Biaxial strain in the (001) plane and the in-plane stress of TaNbN2 (Imm2)

The task for TaNbN2 (Imm2) is to find the biaxial strain in the (001) plane that brings its in-plane stress to -24.81 GPa, within 2.00 GPa, using PET-MAD-S 1.6 calculations in UPET 0.3.1. We can run at -3, -1.5, +1.5 and +3 %, with nothing in between.

First run at +1.5 %: 10.20 GPa.

Because more stretching needs more tensile stress, a value that is too high means stepping toward -1.5 %. Result: -11.62 GPa.

From the last two runs, a linear estimate gives roughly -3.3 %. The closest setting that can be run is -3 %, and it yields -23.62 GPa.

This meets the tolerance. Search finished.